## Screening crystals that contain oxygen for a target mean nearest-neighbour distance

One of 13 crystals that contain oxygen is wanted with a mean nearest-neighbour distance of 2.03 Å, within 0.01 Å. Candidates are calculated one at a time with SevenNet-0, using SevenNet 0.13.0. The following table gives the known mean atomic mass for every candidate.

\begin{tabular}{lr}
\hline
candidate & mean atomic mass (u) \\
\hline
TiGe3O8 (P2/m) & 33 \\
Ca2WTeO8 (I-4) & 43 \\
SrTiO3 (cubic perovskite) & 37 \\
Sr2I2O (Cmmm) & 89 \\
SiGeO4 (Pmn2\_1) & 27 \\
MgZnO2 (R3m) & 30 \\
Zn4S3O (P-43m) & 47 \\
Zn4SiGeSn2O12 (R3) & 40 \\
Sc2TaNbO8 (C2) & 41 \\
CaTi2PbSO5 (Amm2) & 46 \\
Al2In2S5O (C2) & 46 \\
Ba3Ta2CdO9 (P-3m1) & 69 \\
ZrHf2NbO8 (R3m) & 56 \\
\hline
\end{tabular}

Earlier results for crystals that contain oxygen offer a useful guide: among them, a higher mean atomic mass mostly goes with a larger mean nearest-neighbour distance. That pattern shapes the choice of which candidate to try.

To start with, Ca2WTeO8 is calculated and gives 1.95 Å. That is too low, so the next candidate should have a higher mean atomic mass: CaTi2PbSO5, with 46 u. It gives 2.03 Å. That falls inside the tolerance, so this is the crystal the search set out to find.